# Target band gap: a search across crystals of four elements

Among 8 crystals of four elements, I searched for one whose band gap equals 0.669 eV to within 0.100 eV, using LDA calculations in VASP, one candidate at a time. The table below gives the mean nearest-neighbour distance of every candidate, taken from earlier calculations.

| candidate | structure | mean nearest-neighbour distance (Å) |
|---|---|---|
| Zn4Si3GeAs8 | P-4 | 2.38 |
| GaInAsN | P3m1 | 2.21 |
| RbLi2PbSe4 | I4mm | 2.74 |
| AlGaInAs3 | Pmn2_1 | 2.46 |
| BaAlGeH | P3m1 | 2.14 |
| Mg2TiGeO6 | R3 | 1.89 |
| NaInW2O8 | P2 | 1.90 |
| Ba2TaBiO6 | I4/m | 2.17 |

Earlier results for crystals of four elements show that those with a larger mean nearest-neighbour distance mostly have a smaller band gap. I used this to guide the choice of the next candidate. For the first candidate, Ba2TaBiO6, the calculation gives 2.521 eV. Since the result exceeds the target, the next candidate has a larger mean nearest-neighbour distance. I took AlGaInAs3 (2.46 Å) and obtained 0.547 eV. Linearly, the last two results suggest a mean nearest-neighbour distance of roughly 2.44 Å. The nearest remaining candidate, Zn4Si3GeAs8 (2.38 Å), gives 0.709 eV. This crystal is therefore the one I was looking for.